Search for the pressure that gives BaZr2PbO6 (Amm2) a target density

At which pressure does BaZr2PbO6 (Amm2) have a density of 7.40 g/cm³? A deviation of up to 0.03 g/cm³ is accepted. The search uses r2SCAN calculations run in GPAW 26.7.0. The set of accessible settings is limited to 0, 3, 6, 9 and 12 GPa.

The first setting is 0 GPa. It yields 7.02 g/cm³. The last result was too low. It follows from physics that pressure raises the density. The search accordingly proceeds to 6 GPa. The run gives 7.29 g/cm³.

A straight line through the last two runs reaches the target at about 8.4 GPa. The nearest available setting is 9 GPa. It gives 7.41 g/cm³. This matches the target of 7.40 g/cm³ closely enough. The search ends.

The following table gives every run described so far. The rows follow the order in which the runs were made.

| pressure (GPa) | density (g/cm³) |
|---|---|
| 0 | 7.02 |
| 6 | 7.29 |
| 9 | 7.41 |